# SrO (rock salt): volume per atom against share of Sr replaced by Mg

Which share of Sr replaced by Mg brings the volume per atom of SrO (rock salt) to 12.032 Å³, within 0.400 Å³? PBEsol calculations in VASP 6.6.1 give the answer. The only available settings are 0, 25, 50, 75 and 100 %.

A first run at 0 % yields 16.914 Å³.

Because the first run already sits at the end of the available range and its result is too high, the search continues on the one remaining side with 25 %, which yields 15.503 Å³.

The linear estimate from the last two runs is about 86 %, so the next run is at 75 %, the nearest setting: 11.893 Å³.

This is within tolerance of the target, so the search ends.

The runs described above are listed below in the order they were made.

| share replaced (%) | volume per atom (Å³) |
|---|---|
| 0 | 16.914 |
| 25 | 15.503 |
| 75 | 11.893 |